We look among 9 crystals with the half-Heusler structure for one whose minimum optical phonon frequency is 254 cm⁻¹, to within 7 cm⁻¹. Each candidate is calculated separately with LDA in CP2K 2026.2.

Known bulk moduli of the candidates, from earlier calculations:

```
candidate	bulk modulus (GPa)
TiCoBi	148
TiCoAs	194
InNiSb	105
MnCoS	178
CsKS	21
TiNiGe	175
TiNiSi	186
ZrCoAs	178
CsKTe	15
```

Earlier results for crystals with the half-Heusler structure show that those with a higher bulk modulus mostly have a higher minimum optical phonon frequency. That guides the choice here.

1. TiCoBi first. Its minimum optical phonon frequency is 212 cm⁻¹.
2. Below target. Next is TiNiSi, with a higher bulk modulus of 186 GPa. Result: 309 cm⁻¹.
3. On a straight line through the last two points, the target needs a bulk modulus of roughly 164 GPa. Nearest among those left: TiNiGe, at 175 GPa. It gives 251 cm⁻¹.

That fits, so the search stops with this crystal after three runs.